This search finds the pressure that brings the volume per atom of GaIn2As3 (Cmcm) to 24.96 Å³, with a tolerance of 0.09 Å³. All runs were done with PBEsol in VASP 6.6.1. Keep in mind that the calculations are available at 0, 1, 2, 3 and 4 GPa and at no other settings.

Starting at 0 GPa, we obtain 25.37 Å³. At this point the result is too high. It is known that pressure lowers the volume per atom. Following that, the next run uses 2 GPa, and the value there is 24.49 Å³. A linear estimate from the last two runs puts the target near 0.9 GPa. We run at 1 GPa, the closest available setting, and get 24.92 Å³. This falls inside the tolerance, so no further runs are needed. In total the search took three runs.

The following table gives each run in turn, in the same order as they were made.

| pressure (GPa) | volume per atom (Å³) |
|---|---|
| 0 | 25.37 |
| 2 | 24.49 |
| 1 | 24.92 |